## Finding a crystal with a required mean nearest-neighbour distance among crystals that contain cobalt

Here we search 12 crystals that contain cobalt for one with a mean nearest-neighbour distance of 1.985 Å, accepting a deviation of 0.020 Å. The calculations, made one candidate at a time, use PBE in VASP.

To guide the search we use the mean atomic mass, which is known for each candidate and shown in the following table.

```
candidate	mean atomic mass (u)
Co10NiAg (P3m1)	63
Fe3CoAg4Pt4 (Pmm2)	120
YCoO3 (R3c)	39
TaAlCoNi (P4mm)	81
CoNiIrSi6 (I4mm)	53
Co2PdIrSi4 (Pm)	66
CoRu (Cmmm)	80
ZrCoAs (P-42m)	75
ZnCo3N (Pm-3m)	51
MnCoNiSn (F-43m)	73
Fe4Co (R-3m)	56
Al4Co3Rh (Im-3m)	48
```

For crystals that contain cobalt, earlier results suggest a simple rule: where the mean atomic mass is higher, the mean nearest-neighbour distance is mostly larger as well. We let this rule guide the search. We begin with TaAlCoNi. Its mean nearest-neighbour distance comes out as 2.520 Å. This is too high, so we next choose a crystal with a lower mean atomic mass: YCoO3, whose mean atomic mass is 39 u. It gives 1.986 Å. This crystal meets the target within the tolerance, which concludes the search.